Setting the maximum atomic spin moment of Fe4Co3Pt (P4/mmm) through the share of Co replaced by Mn

The maximum atomic spin moment of Fe4Co3Pt (P4/mmm) should reach 2.81 μB, within 0.03 μB. The share of Co replaced by Mn needed for this is found from PBE calculations in VASP. Calculations are available only at the following settings: 0, 33.3, 66.7 and 100 %.

A first run is made at 100 %. It gives 2.23 μB. Because the first setting lay at the limit of the range and the value came out too low, only one side is left to search. The run at 33.3 % gives 2.75 μB. The last step fell short of the target, so the search continues to 0 %, which gives 2.82 μB. The value falls inside the tolerance around the target, 2.81 μB, and the search ends.